This entry seeks the pressure at which RbScTi2O6 (I-42m) has a density of 4.838 g/cm³. A deviation of 0.010 g/cm³ is accepted. The runs use PBEsol in VASP. Only the settings 0, 2.5, 5 and 10 GPa are available for runs.

The search starts at 0 GPa. The value there is 4.779 g/cm³. It is known that pressure raises the density. The value reached so far is too low. The next run therefore uses 5 GPa. Its result is 4.901 g/cm³.

A straight line through the last two runs reaches the target at about 2.4 GPa. The nearest available setting is 2.5 GPa. It gives 4.842 g/cm³. The tolerance is met. The search is complete after three runs.